**Searching crystals that contain lead for a target volume per atom**

Among 9 crystals that contain lead, I wanted one with a volume per atom of 37.6 Å³, to within 0.7 Å³. The volume per atom was calculated with r2SCAN+rVV10 in VASP for one candidate at a time. The table below lists the mean atomic mass of each candidate, which was already known.

| candidate | mean atomic mass (u) |
|---|---|
| Si4Ge3Pb2C3 (P3m1) | 65.06 |
| MgPbS2 (R3m) | 73.91 |
| PbTe (P6_3mc) | 167.40 |
| AlPb (P4/mmm) | 117.09 |
| Pb4As2Te2S5 (R-3m) | 107.24 |
| CsPbCl3 (R3m) | 89.29 |
| GePbO2 (P4mm) | 77.96 |
| Ge2SnPbTe5 (P3m1) | 123.24 |
| Sn3PbSe4 (Pm-3m) | 109.90 |

In earlier results for crystals that contain lead, the volume per atom is mostly larger when the mean atomic mass is higher. This trend guides the choice. For GePbO2, the first one I calculated, the volume per atom is 15.8 Å³. That is too low, so next is a crystal with a higher mean atomic mass: PbTe, with 167.40 u. It gives 37.1 Å³. PbTe meets the target with 37.1 Å³, after two runs.